Among 11 crystals that contain boron, we look for one with an elastic constant C33 of 864.01 GPa, within 10.00 GPa. The elastic constant C33 is calculated with PET-MAD-S 1.6 using UPET, for one candidate after another. Each candidate's mean nearest-neighbour distance has been calculated before, and the values are summarised below.

| candidate | mean nearest-neighbour distance (Å) |
|---|---|
| VB2 (P6/mmm) | 1.909 |
| B4Sb2AsP (P-42m) | 2.087 |
| Al2BAs3 (P3m1) | 2.271 |
| YB2 (P6/mmm) | 2.180 |
| Al2InBAs4 (P3m1) | 2.353 |
| Al2GaBSb4 (P3m1) | 2.521 |
| GaBSbP (P3m1) | 2.145 |
| B4PN3 (P3m1) | 1.605 |
| Zr3NbB8 (P6/mmm) | 2.045 |
| AlBP2 (P3m1) | 2.086 |
| SnPbB12 (P4/mmm) | 1.881 |

Among crystals that contain boron, earlier results show a general pattern: where the mean nearest-neighbour distance is larger, the elastic constant C33 is mostly lower. This helps guide the search. Our first choice is Zr3NbB8, and its elastic constant C33 turns out to be 349.01 GPa. As the value falls short of the target, a crystal with a smaller mean nearest-neighbour distance is chosen next. This is B4PN3, at 1.605 Å, and the result is 869.68 GPa. That is close enough to 864.01 GPa, and the search ends with this crystal.